Calculations with PBEsol in SIESTA are used to answer one question: at which biaxial strain in the (100) plane does HfSnO4 (Pmma) reach a density of 4.933 g/cm³, within 0.020 g/cm³? Runs can only be made at -4.5, -3, -1.5 and 0 %.

At 0 %, the starting point, the value comes out as 4.838 g/cm³. Here the result is too low. Since stretching a crystal usually lowers its density, we can tell where to look rather than guess. The next run uses −1.5 %, and it yields 4.934 g/cm³. This meets the target of 4.933 g/cm³ within the tolerance. The search took two runs. Between the runs, an interpolation places exactly 4.933 g/cm³ at about −1.48 %.